The task is to find the strain along [0001] under uniaxial stress at which Zn3Cd2Se2S3 (R3m) has a density of 4.81 g/cm³, to within 0.01 g/cm³. I use Stillinger-Weber in LAMMPS for the runs. Runs are possible at -3, -1.5, 0, +1.5 and +3 %, and at no settings outside this list.

The run at -1.5 % comes first and gives 4.92 g/cm³.

The value so far is too high. Since stretching a crystal usually lowers its density, I moved to 0 %, which gave 4.89 g/cm³.

The straight line through the last two results crosses the target at about +4.0 %. At the nearest setting, +3 %, I get 4.82 g/cm³.

This result is close enough to the target of 4.81 g/cm³, and I end the search after three runs.